Crystals of space group Cc: matching a target band gap

Which of 11 crystals of space group Cc has a band gap of 2.7 eV, within 0.1 eV? Each candidate is calculated in turn. The calculations use LDA in VASP. Relaxation of the structures was done first, with PBEsol.

The mean atomic mass needs no calculation here. The known values are listed below.

```
candidate  mean atomic mass (u)
SiSn                         73
Zn3GaBN4                     37
Cd4SnS6                      69
InAuS3                       82
SiGeAs2O                     53
Cd4SiS6                      61
BaAsBr                       97
LaYBe2O5                     36
BaPBr                        83
Cu2GeSe3                     73
Cd4GeS6                      65
```

Among crystals of space group Cc, a higher mean atomic mass mostly goes with a smaller band gap. Earlier results show this. The choice of candidate follows from it. Cu2GeSe3 is calculated first. Its band gap is 0.0 eV. The result is too low. Next comes LaYBe2O5, with a lower mean atomic mass of 36 u. Its value is 4.4 eV. Drawn straight through the last two results, the line meets the target near 50 u in mean atomic mass. SiGeAs2O comes nearest of the rest, at 53 u. The value is 0.7 eV. The last two results suggest, on a straight line, a mean atomic mass of about 44 u. The nearest candidate still open is Zn3GaBN4 (37 u). Its result is 0.8 eV. No crystal was found. By the guiding rule, the mean atomic mass should lie between 36 u and 37 u. None of the remaining candidates has a mean atomic mass in that window. The nearest value was 4.4 eV, for LaYBe2O5. The target was 2.7 eV.